Tuning the band gap of GaAlP2 (P-4m2) through the biaxial strain in the (110) plane

This search looks for the biaxial strain in the (110) plane at which the band gap of GaAlP2 (P-4m2) equals 2.430 eV, with a tolerance of 0.020 eV. The calculations are done with PBE0@PBE in GPAW 26.7.0. Relaxation of the structures was done separately, with PBEsol, before the present calculations. Only the settings 0, +1.2, +2.4 and +3.6 % can be computed.

At 0 %, the starting point, the result is 2.901 eV. A value too high at the extreme setting leaves settings on one side only. Of these, +2.4 % comes next. Its result is 2.606 eV.

A straight line through the last two runs reaches the target at about +3.8 %. The nearest available setting is +3.6 %, which gives 2.440 eV. The target was 2.430 eV. This result is within the tolerance, so no further run is needed.